# The mean nearest-neighbour distance of crystals of space group I4/m and the choice of a suitable crystal

From 15 crystals of space group I4/m, a crystal is to be identified whose mean nearest-neighbour distance is 2.835 Å, within 0.030 Å. The mean nearest-neighbour distance is obtained one candidate at a time from PBEsol calculations in VASP. The table below lists the mean atomic mass of each candidate, which is already known.

| candidate | mean atomic mass (u) |
|---|---|
| PtIr4 | 192.79 |
| Sr2NbRuO6 | 46.52 |
| ZrTa4 | 163.00 |
| Y2ScAlO6 | 34.57 |
| Sr2HfPbO6 | 65.69 |
| VO2 | 27.65 |
| Sr2CaWO6 | 49.52 |
| Lu2ScAlO6 | 51.79 |
| La2ScAlO6 | 44.58 |
| Ca2TaGaO6 | 42.68 |
| Sr2TaAlO6 | 47.92 |
| Ag4TeS5 | 71.94 |
| Ni4Re | 84.20 |
| Mg5TeS4 | 37.74 |
| Ta4VN5 | 84.48 |

Since earlier results for crystals of space group I4/m show that a higher mean atomic mass mostly accompanies a larger mean nearest-neighbour distance, this relation serves as a guide in choosing among the candidates.

The first crystal calculated is Sr2TaAlO6, with a result of 2.081 Å. The value is too low. Taking ZrTa4 next, whose mean atomic mass is 163.00 u and thus higher, gives 2.849 Å. The result matches the target of 2.835 Å within the tolerance, so this crystal is the one looked for, found after two runs.